Here is a search problem. Which of these 11 crystals of three elements has an effective hole mass of 0.4 mₑ to within 0.1 mₑ? We answer it with SIESTA at the PBEsol+D3 level, one candidate after another. Before these calculations, the crystal structures had been relaxed with PBE.

We start from the minimum direct gap of the candidates, which earlier calculations provide:

| candidate | minimum direct gap (eV) |
|---|---|
| Mg4Zn3O7 (R3m) | 2.3 |
| Al3Ga2Sb5 (Cm) | 0.6 |
| Si3Ge2O10 (C2) | 4.6 |
| MgCd4Se5 (R3m) | 0.7 |
| Zn6SeS5 (P3m1) | 1.6 |
| Zn5CdS6 (P3m1) | 1.6 |
| SrCO3 (Pnma) | 4.5 |
| Zn5Te2S3 (R3m) | 0.3 |
| Mg3CdO4 (P3m1) | 1.1 |
| Cd6SeS5 (P3m1) | 0.8 |
| AlGa3P4 (Amm2) | 1.6 |

Among crystals of three elements, a larger minimum direct gap has mostly gone with a larger effective hole mass in earlier results, which tells us where to look. First up is Mg3CdO4, with a result of 1.1 mₑ. Too high a result points to a smaller minimum direct gap, and Zn5Te2S3, at 0.3 eV, is calculated next, yielding 0.2 mₑ. A straight line through the last two results puts the target at a minimum direct gap of about 0.5 eV. Of the remaining candidates, Al3Ga2Sb5 comes nearest (0.6 eV), and it gives 0.1 mₑ. The result for Al3Ga2Sb5 moved away from the target, against the rule of thumb. So the minimum direct gap is not all that counts here. Being below the target, the result points to a larger minimum direct gap. For Cd6SeS5 (minimum direct gap 0.8 eV), the calculation gave 0.4 mₑ. This crystal fits the target, and the search is done.